Our target is a Young's modulus of 162 GPa, with a tolerance of 20 GPa, somewhere among 15 crystals of space group Amm2. We calculate the candidates one by one with r2SCAN in the unnamed code.

Earlier calculations have already provided the volume per atom of these candidates. They are listed here.

| candidate | volume per atom (Å³) |
|---|---|
| CdHg3SeS3 | 26.7 |
| WMoO6 | 14.1 |
| V3Rh5 | 13.4 |
| Ta5Mo3N8 | 10.4 |
| Ta2MoCN2 | 11.3 |
| Ta2NbCN2 | 11.6 |
| Zn3CdSeS3 | 21.7 |
| Al2In2Sb3As | 30.4 |
| Al4SiSnO10 | 10.1 |
| Mo2SiGe3 | 14.6 |
| Zr2TeSe | 22.1 |
| Ta5Nb3N8 | 10.6 |
| Ti3SiN2 | 13.6 |
| GaIn3As2P2 | 25.6 |
| MgZn2CdO4 | 13.4 |

To choose the next candidate, the workflow relies on earlier results for crystals of space group Amm2: in these, a larger volume per atom mostly comes with a lower Young's modulus.

We start with Al2In2Sb3As, which gives 72 GPa.

That is too low, so the next candidate has a smaller volume per atom: CdHg3SeS3, with 26.7 Å³. It gives 40 GPa.

Against the rule of thumb, CdHg3SeS3 takes us further from the target. Clearly other factors matter besides the volume per atom, so the search continues. Since the value is too low, we pick Zr2TeSe, whose volume per atom is smaller at 22.1 Å³. The calculation gives 159 GPa.

That settles it after three runs: this crystal is the one we were looking for.